Among 11 crystals that contain selenium, one with an elastic constant C11 of 107.1 GPa, within 4.0 GPa, is sought. Each candidate gets its own SevenNet-l3i5 calculation in SevenNet 0.13.0.

Volume per atom of each candidate, from earlier calculations:

```
candidate            volume per atom (Å³)
Mn2Cd2Te3Se (P3m1)                  25.42
AlGaIn2Se6 (P-6m2)                  25.61
MgPbSeS (R3m)                       24.05
ThBiSe (P4/nmm)                     28.67
Rh3Si2Se2 (R-3m)                    15.46
ZnSe (rock salt)                    19.41
Ge2SnTeSe2 (P-3m1)                  25.96
Nd2Ti2SeO5 (P4/mmm)                 14.52
LiGa2CuSe4 (I-4)                    23.19
Cd2Hg2SeS3 (P3m1)                   27.62
Sr2Li2SeSF2 (P4mm)                  18.71
```

Guide for the choice: in earlier results for crystals that contain selenium, volume per atom and elastic constant C11 mostly move in opposite directions, a larger volume per atom with a lower elastic constant C11. First candidate: Cd2Hg2SeS3, with an elastic constant C11 of 69.8 GPa. Since the value is too low, MgPbSeS is tried next for its smaller volume per atom of 24.05 Å³. It gives 85.2 GPa. A linear estimate from the last two results points to a volume per atom near 18.97 Å³. The closest remaining candidate is Sr2Li2SeSF2, at 18.71 Å³, which gives 103.7 GPa. Close enough to 107.1 GPa, so this crystal is the one looked for.